### Target minimum direct gap: a search over crystals of space group Cmcm

Calculations with rVV10 in the unnamed plane-wave code are run on 9 crystals of space group Cmcm, one after the other, until one has a minimum direct gap of 2.17 eV within 0.06 eV. The volume per atom of each candidate is known from earlier calculations:

| candidate | volume per atom (Å³) |
|---|---|
| Pb3SO6 | 18.32 |
| PbS | 26.98 |
| AgC2N3 | 14.14 |
| PbTe | 35.42 |
| ZnS | 19.22 |
| SnS | 25.37 |
| Pb3SeO6 | 19.54 |
| CuC2N3 | 13.42 |
| GeS | 21.48 |

Among crystals of space group Cmcm, earlier results link a larger volume per atom to a smaller minimum direct gap in most cases. We use this to choose.

The first candidate is Pb3SO6. Its minimum direct gap comes out at 2.49 eV.

To bring the value down, a crystal with a larger volume per atom is chosen. This is GeS (21.48 Å³), which gives 1.07 eV.

The linear estimate for the volume per atom is about 19.03 Å³. ZnS comes closest among the remaining candidates, at 19.22 Å³. Result: 1.76 eV.

The search stopped after three runs. According to the results and the search rule, the wanted volume per atom lies between 18.32 Å³ and 19.22 Å³. No untried candidate has a volume per atom in this range. The closest result was 2.49 eV, for Pb3SO6.